Let me now determine at which share of Al replaced by Zn the lattice parameter b of YAlIr (Imma) equals 5.6306 Å to within 0.0008 Å. I calculate it with SevenNet-l3i5, running SevenNet 0.13.0. Runs are possible at 0, 8.33, 12.5 and 25 %, and at no other settings.

I begin at 25 %, which gives 5.6468 Å. My first run used a setting at one end of the range, and the value came out too high. That leaves settings on one side only, so I try 12.5 % next, which gives 5.6372 Å. The linear estimate from the last two runs is about 3.9 %. The nearest setting I can use is 0 %, and there I obtain 5.6306 Å. The result lies within the tolerance of the target, so I am done after three runs.